### A crystal with the wanted Young's modulus among crystals of space group R-3m that contain boron

Among 11 crystals of space group R-3m that contain boron, I'm looking for one whose Young's modulus comes to 361 GPa, within 8 GPa. Method: PBEsol in VASP 6.6.1, one candidate per run.

The table lists the formation energy of each candidate, known from previous calculations.

| candidate | formation energy (eV/atom) |
|---|---|
| Ta2WB6 | −0.51 |
| Zr2TiB6 | −1.06 |
| YMg2B6 | −0.28 |
| Ti2VB6 | −1.01 |
| Ta2AlB6 | −0.50 |
| Ta2VB6 | −0.72 |
| LuY2B6 | −0.66 |
| Zr2TaB6 | −0.97 |
| ZrNb2B6 | −0.89 |
| ZrHf2B6 | −1.09 |
| Zr2NbB6 | −0.99 |

The choice leans on earlier results for crystals of space group R-3m that contain boron, where a higher formation energy has mostly meant a lower Young's modulus.

The first run is for ZrHf2B6: 567 GPa. That's too high, so next is a crystal with a higher formation energy: Ta2AlB6, at −0.50 eV/atom. It gives 429 GPa. Too high. Going to a higher formation energy, I picked YMg2B6 (−0.28 eV/atom), which gives 306 GPa. Nothing found after three runs. The goal was 361 GPa, and the results point to a formation energy somewhere between −0.50 eV/atom and −0.28 eV/atom. No candidate left to try sits in that range. The nearest value came from YMg2B6, with 306 GPa.